Cadmium-doped crystals that contain oxygen: screening by substitution energy

Which of 11 cadmium-doped crystals that contain oxygen has a substitution energy of 3.0 eV, within 0.3 eV? The substitution energy is calculated with SevenNet-l3i5 in SevenNet, one candidate at a time.

Earlier calculations provide the change in volume per atom for all candidates, as shown here.

| candidate | crystal structure | defect | change in volume (%) |
|---|---|---|---|
| ZnGeO3 | Pnma | Cd-doped, cell of 40 atoms | 1.6 |
| AlGaO3 | Cm | Cd-doped, cell of 30 atoms | 3.6 |
| SiO2 | rutile | Cd-doped, cell of 48 atoms | 4.9 |
| LuAl2GaO6 | R3 | Cd-doped, cell of 40 atoms | 3.0 |
| NaLiN2O6 | R-3 | Cd-doped, cell of 40 atoms | 2.0 |
| ZnAg2SiO4 | Pc | Cd-doped, cell of 32 atoms | 2.1 |
| GaNO4 | I-4 | Cd-doped, cell of 24 atoms | 1.7 |
| AlInO2 | P6_3/mmc | Cd-doped, cell of 32 atoms | -0.3 |
| MgZnGe2O6 | R3 | Cd-doped, cell of 40 atoms | 2.4 |
| LaYAlGaO6 | R3 | Cd-doped, cell of 40 atoms | 5.3 |
| Cu4O3 | I4_1/amd | Cd-doped, cell of 28 atoms | 3.5 |

Earlier results for cadmium-doped crystals that contain oxygen show that those with a larger change in volume per atom mostly have a higher substitution energy. This trend guides the choice of candidates, and it applies only to cadmium-doped crystals that contain oxygen.

First candidate: Cd-doped SiO2, giving 9.8 eV. Above target, so a smaller change in volume per atom is needed. Cd-doped GaNO4, at 1.7 %, gives 2.6 eV. Drawing a straight line through the last two results gives a change in volume per atom near 1.9 %. Cd-doped NaLiN2O6, with 2.0 %, is the closest left and gives 1.9 eV. Cd-doped NaLiN2O6 does not follow the rule of thumb, and the change in volume per atom evidently is not all that matters. The search goes on. The next candidate, Cd-doped LuAl2GaO6, has a larger change in volume per atom of 3.0 % and gives 2.9 eV. With 2.9 eV, Cd-doped LuAl2GaO6 meets the target of 3.0 eV.